### Selection by band gap from crystals of space group P-43m

Target: band gap of 1.484 eV (tolerance 0.200 eV). Candidates: 16 crystals of space group P-43m. Method: G0W0@PBEsol, VASP, one candidate per run. The calculations use structures previously relaxed with PBEsol.

Mean atomic mass is already known for each candidate:

| candidate | mean atomic mass (u) |
|---|---|
| Y3GaN4 | 49.06 |
| Hf4CoIr3Sb4 | 153.05 |
| Ga4As3P | 66.83 |
| NaLi7Se4 | 32.29 |
| TiSi3Ge4 | 52.83 |
| Mg3CdS4 | 39.20 |
| Zr3TiO8 | 37.46 |
| Ga3AlN4 | 36.52 |
| Si5Sn3 | 62.07 |
| InB3N4 | 25.41 |
| Zn3CdO4 | 46.57 |
| Si5Ge3 | 44.79 |
| Zr3SiO8 | 35.81 |
| Si3Ge4Sn | 61.69 |
| HfTi3Ni4Si4 | 55.77 |
| Na3CaYTe4 | 78.71 |

In earlier results for crystals of space group P-43m, mean atomic mass and band gap mostly move in opposite directions: a higher mean atomic mass means a smaller band gap. This informs which candidate is tried. First calculated: Na3CaYTe4, with a band gap of 3.536 eV. Too high. Next candidate with a higher mean atomic mass: Hf4CoIr3Sb4 (153.05 u), result 1.446 eV. This is the crystal being searched for, and the search ends.